The aim is to find the biaxial strain in the (0001) plane at which the mean nearest-neighbour distance of La5YO9 (P3m1) reaches 2.4158 Å within 0.0020 Å. Each run uses MACE-MPA-0+D3(BJ) in MACE. Only the settings -2.4, -1.2, 0, +1.2 and +2.4 % are available for calculation.

Run 1 is at 0 % and gives 2.3916 Å.

The search has so far given a value that is too low. We used the fact that stretching a crystal usually moves its atoms apart to choose the next setting. That setting is +2.4 %. The result is 2.4147 Å. The deviation from 2.4158 Å is within the tolerance. In total, the search took two runs.